Here's the question: at which thickness of a film with (10-10) faces does the band gap of InN (wurtzite) reach 0.638 eV, to within 0.020 eV? We answer it with PBE calculations in GPAW. Before guessing, remember that the setting can only be 6.2, 9.3, 12.4 and 15.5 Å, because those are the runs we are able to do.

First we try 12.4 Å, which gives 0.228 eV.

Too low, then. With a single point there's no telling which direction helps, so we try 15.5 Å and get 0.161 eV.

That step went the wrong way, so we go to the other side, 6.2 Å, and get 0.634 eV.

That is within the tolerance, so we stop.